Finding a crystal with a given density among crystals that contain phosphorus

Which of 9 crystals that contain phosphorus has a density of 3.91 g/cm³, within 0.06 g/cm³? To answer this, r2SCAN calculations are run in GPAW on one candidate after another.

Each candidate's mean atomic mass is known from the outset and is listed below.

| candidate | structure | mean atomic mass (u) |
|---|---|---|
| In2SbP | P-4m2 | 96 |
| Y3InP2N2 | P4/mmm | 59 |
| CaCd2P2 | P-3m1 | 65 |
| ZnSnAsP | Pmm2 | 72 |
| K2PbPBr | Cmmm | 79 |
| Hf3P2S3 | P-62m | 87 |
| Al2SbP | P4/mmm | 52 |
| B2PN | P-4m2 | 17 |
| CdSnP2 | I-42d | 73 |

Earlier results for crystals that contain phosphorus indicate that a higher mean atomic mass mostly goes together with a higher density. The choice of candidates was based on this.

1. For Hf3P2S3, the first candidate, the density is 7.40 g/cm³.
2. With the result too high, Al2SbP is chosen next for its lower mean atomic mass of 52 u. It gives 4.29 g/cm³.
3. This is too high, so a crystal with a lower mean atomic mass is tried next: B2PN, whose mean atomic mass is 17 u. It gives 3.17 g/cm³.

After three runs, the search stops here. The mean atomic mass of the wanted crystal should lie between 17 u and 52 u, as follows from the results gathered so far and from the rule used to guide the search. No untried candidate has a mean atomic mass in this range, and the nearest value found was 4.29 g/cm³ for Al2SbP.